### Which pressure gives Si5Ge (Imm2) the lattice parameter c we want

Using PBEsol in GPAW 26.7.0, we look for the pressure at which Si5Ge (Imm2) reaches a lattice parameter c of 5.34 Å, allowing 0.01 Å either way. Runs can only be done at the following settings: 0, 2, 4, 6 and 8 GPa.

We start at 2 GPa and get 5.44 Å.

Given that pressure usually shortens the lattice parameters, and with the last value too high, the search moves on to 4 GPa. That run gives 5.40 Å.

Going further in the same direction, the run at 6 GPa gives 5.37 Å.

A straight line through the last two runs reaches the target at about 8.0 GPa. The nearest available setting is 8 GPa, which gives 5.34 Å.

The target of 5.34 Å is met within the tolerance, and the search ends here.